### Biaxial strain in the (001) plane as a control on the volume per atom of BaSrTi2O6 (Cm)

The aim here is to find the biaxial strain in the (001) plane at which BaSrTi2O6 (Cm) attains a volume per atom of 12.421 Å³, to within 0.020 Å³. The volume per atom is computed with PBEsol in Quantum ESPRESSO 7.5. Calculations are available only at the following settings: -2, -1, 0, +1 and +2 %.

We begin at 0 %, where the calculation yields 12.284 Å³.
The current value is too low, and the physics offers a clear guide here: stretching a crystal usually gives it more volume. Following this, the search turns to +1 %, where the value is 12.409 Å³.
With the result now inside the tolerance, the search ends. It required two runs in all.